We search 9 crystals of space group R-3c for one with an elastic constant C33 of 139.8 GPa, allowing 10.0 GPa either way. Each candidate is calculated on its own, with SevenNet-l3i5 in SevenNet.

From earlier calculations we already know the mean nearest-neighbour distance of each candidate. Here they are:

| candidate | mean nearest-neighbour distance (Å) |
|---|---|
| ScAlO3 | 1.931 |
| LiNbO3 | 2.005 |
| ScInSe3 | 2.603 |
| GaInSe3 | 2.599 |
| Al2O3 | 1.874 |
| ScInO3 | 2.077 |
| CuPd2Sn3 | 2.673 |
| Ni2CuSn3 | 2.536 |
| LiOsO3 | 1.934 |

Earlier results tell us something useful about crystals of space group R-3c: when the mean nearest-neighbour distance is larger, the elastic constant C33 is mostly lower. This guides which candidate we pick. First we calculate ScInO3 and get an elastic constant C33 of 151.4 GPa. To bring the value down, we go to a crystal with a larger mean nearest-neighbour distance: Ni2CuSn3, at 2.536 Å. This gives 133.9 GPa. That is the crystal we wanted. The search ends here.